For C (diamond), at which biaxial strain in the (110) plane does the band gap come to 3.691 eV within 0.020 eV? This is settled by PBEsol+D3(BJ) calculations in VASP. Worth bearing in mind that runs are limited to 0, +1, +2 and +3 %.

First run at 0 %: 4.048 eV.

Value too high on the first run, at the limit of the range. With only one side left to try, +2 % is the obvious next step. It returns 3.791 eV.

The last two runs, joined by a straight line, point to roughly +2.8 %. Running at +3 %, the nearest available, gives 3.680 eV.

This meets the target of 3.691 eV to within the tolerance, and the search ends.